# The pressure at which NbSn3S8 (P-3m1) reaches a target volume per atom

We want to find the pressure at which the volume per atom of NbSn3S8 (P-3m1) reaches 23.231 Å³, within 0.060 Å³. We answer this with calculations using rVV10 in the unnamed plane-wave code. Only the following settings are possible for the runs: 0, 0.5, 1 and 2 GPa.

We start at 1 GPa. The result is 22.539 Å³. It is known that pressure lowers the volume per atom. The current value is too low, so the next setting was 0.5 GPa. This run gave 22.845 Å³. The last two runs give a linear estimate of about −0.13 GPa. The nearest available setting is 0 GPa. It gives 23.198 Å³. This result is within the tolerance. The search took three runs in total.